Search for a target refractive index among crystals that contain caesium

Among 10 crystals that contain caesium, a crystal with a refractive index within 0.020 of 1.546 is sought. Each candidate is calculated in turn with PBEsol, using VASP. Earlier calculations give the minimum direct gap for every candidate, as shown in the following table.

```
candidate                  minimum direct gap (eV)
CsLiSe (P4/nmm)                               2.39
Cs2SeBr6 (Fm-3m)                              2.05
Cs2ZrBr6 (Fm-3m)                              2.74
CsSrH3 (cubic perovskite)                     2.52
CsKSe (half-Heusler)                          2.31
Cs2NaScCl6 (Fm-3m)                            3.97
Cs2HfI6 (Fm-3m)                               2.04
CsH (CsCl type)                               2.50
CsYF4 (R-3m)                                  7.15
Cs2CdPbBr6 (P4/mmm)                           1.85
```

Among crystals that contain caesium, a larger minimum direct gap has mostly gone with a lower refractive index in earlier results, and the search uses this as a guide.

A first calculation for Cs2NaScCl6 gives 1.740.

Above the target, the search moves to a larger minimum direct gap and takes CsYF4 (7.15 eV). This gives 1.556.

The crystal matches the target value 1.546 within the tolerance, which ends the search.